Density of Al7Pt3 (Im-3m) and the biaxial strain in the (110) plane required for a given value

At what biaxial strain in the (110) plane does the density of Al7Pt3 (Im-3m) reach 7.927 g/cm³, within 0.010 g/cm³? Calculations with LDA in VASP are used to answer this. The available runs are limited to the settings -3, -2, -1 and 0 %.

At 0 %, the starting point, the result is 7.857 g/cm³. The search has so far produced a value that is too low. Because stretching a crystal usually lowers its density, it proceeds to -2 %, where the result is 8.015 g/cm³. The straight line through the two most recent results meets the target at about -0.9 %. The nearest possible setting is -1 %, and it gives 7.929 g/cm³. This falls within the tolerance of the target, so the search ends.